Using rVV10 in VASP 6.6.1, we calculate the maximum zone-centre phonon frequency without LO shift of 8 crystals that contain sulfur one by one until one reaches 279 cm⁻¹ within 8 cm⁻¹.

Earlier calculations give the following volume per atom for the candidates:

```
candidate,structure,volume per atom (Å³)
ZrS3,P2_1/m,21.397
Ge4TeSe2S,Pm,25.802
PbSb2Te2S2,R-3m,30.132
Sb2S3,Pnma,25.497
AlS,P6_3/mmc,22.201
GaS,P6_3/mmc,22.237
InS,P6_3/mmc,27.080
TiSeS,P3m1,21.060
```

The choice is guided by earlier results for crystals that contain sulfur: there, a larger volume per atom mostly means a lower maximum zone-centre phonon frequency without LO shift.

We start with ZrS3. Its maximum zone-centre phonon frequency without LO shift comes out as 500 cm⁻¹. This is too high, so next is a crystal with a larger volume per atom: PbSb2Te2S2, with 30.132 Å³. It gives 225 cm⁻¹. This is too low, so next is a crystal with a smaller volume per atom: InS, with 27.080 Å³. It gives 277 cm⁻¹. This crystal is therefore the one looked for. Search complete after three runs.